Calculations with PBE in GPAW 26.7.0 tell us at which biaxial strain in the (010) plane the volume per atom of TiNiPt2Si4 (Pm) equals 15.003 Å³ within 0.008 Å³. The available runs use 0, +0.8, +1.6 and +2.4 %, and nothing lies in between.

At 0 %, the first calculation yields 14.865 Å³.

So far the value is too low. We know that stretching a crystal usually gives it more volume. This points to +1.6 % as the next setting, and it yields 15.001 Å³.

This meets the target of 15.003 Å³ within the tolerance, after two runs in total.